We search for the strain along [001] under uniaxial stress that brings the band gap of W2MoO9 (Cmmm) to 0.493 eV, allowing 0.005 eV, using r2SCAN in the unnamed code. Calculations can be done at -1.5, 0, +1.5 and +3 % only, which sets the resolution of the answer.

Starting from 0 %, the calculation returns 0.564 eV.

Too high, but a single run does not tell us the direction. At +3 % the result is 0.492 eV.

The result is close enough to 0.493 eV, and no further runs are needed.

Between the calculated points, 0.493 eV itself would fall at roughly +2.96 %.